Using PBEsol in VASP, the biaxial strain in the (001) plane was adjusted from run to run to bring the volume per atom of EuB6 (Pm-3m) to 10.427 Å³, within 0.030 Å³. The available settings are limited to 0, +1, +2 and +3 %.

The first run, at 0 %, gives 10.041 Å³.

The value so far is too low. Since stretching a crystal usually gives it more volume, the next run used +2 %, which gave 10.437 Å³.

This meets the target within the tolerance, and the search finished after two runs.

By interpolation, the value of exactly 10.427 Å³ corresponds to roughly +1.95 %.